Calculations with r2SCAN+D3(BJ) in VASP locate the share of Se replaced by S at which the volume per atom of InSbSe (Pm) comes to 33.48 Å³, accepting a deviation of 0.10 Å³. We compute this quantity only at 0, 25, 50, 75 and 100 %.

Starting at 50 %, we obtain a value of 31.88 Å³. This lies below the target, and one point cannot show how the value changes, so a second run follows at 25 %. It gives 32.70 Å³. A linear estimate from the last two runs puts the target near 1 %, so we run at 0 %, the closest available setting, and obtain 33.49 Å³. With this value inside the tolerance around the target of 33.48 Å³, the search concludes.

The table below lists all runs described above in the order in which we performed them.

```
share replaced (%)  volume per atom (Å³)
50                                 31.88
25                                 32.70
0                                  33.49
```